We seek the biaxial strain in the (010) plane at which Cu2Ir2W3Mo (Pm) has a density of 16.045 g/cm³, within 0.070 g/cm³. The answer comes from r2SCAN calculations in VASP. The calculations can be done at -3, -1.5, 0, +1.5 and +3 % only.

At 0 %, the first run yields 16.687 g/cm³. The current result is too high. Because stretching a crystal usually lowers its density, the search turned to +3 %, which gave 16.074 g/cm³. This matches the target within the tolerance, so the search ends after two runs.